Screening crystals of space group Fm-3m that contain chlorine for a specified volume per atom

Sought: one of 11 crystals of space group Fm-3m that contain chlorine with a volume per atom of 31.01 Å³, within 0.20 Å³. Candidates are calculated one at a time with PBE in SIESTA 5.4.2.

The following table gives the known mean atomic mass of each candidate.

| candidate | mean atomic mass (u) |
|---|---|
| Cs2NaLaCl6 | 64.0 |
| K2AuSbCl6 | 61.0 |
| K2TiCl6 | 37.6 |
| ZrTaCl6 | 60.6 |
| K2InAuCl6 | 60.3 |
| K2YAuCl6 | 57.7 |
| ZrNbCl6 | 49.6 |
| K2MoCl6 | 43.0 |
| Cs2NaYCl6 | 59.0 |
| K2TeCl6 | 46.5 |
| ZrVCl6 | 44.4 |

The choice is guided by earlier results for crystals of space group Fm-3m that contain chlorine: a higher mean atomic mass usually comes with a larger volume per atom. The search starts with K2TeCl6, which gives 29.36 Å³. The result lies below the target, so ZrNbCl6 is tried next, as its mean atomic mass is higher (49.6 u). It gives 29.80 Å³. The last two results, joined by a straight line, suggest a mean atomic mass of about 58.1 u. The nearest candidate still available is K2YAuCl6 at 57.7 u. It gives 30.95 Å³. This is within the tolerance, and the search stops at this crystal after three runs.